This section determines the biaxial strain in the (010) plane at which the density of K4BrCl3 (Pmmm) reaches 2.91 g/cm³, within 0.01 g/cm³, using LDA calculations in GPAW 26.7.0. Calculations are available only at the settings -2.4, -1.2, 0, +1.2 and +2.4 %.

The search begins at 0 %, where the result is 2.86 g/cm³. Physical reasoning fixes the next step. The present value is too low, and stretching a crystal usually lowers its density, so the search continues with -1.2 %, giving 2.91 g/cm³. With the result inside the tolerance, the search is complete after two runs.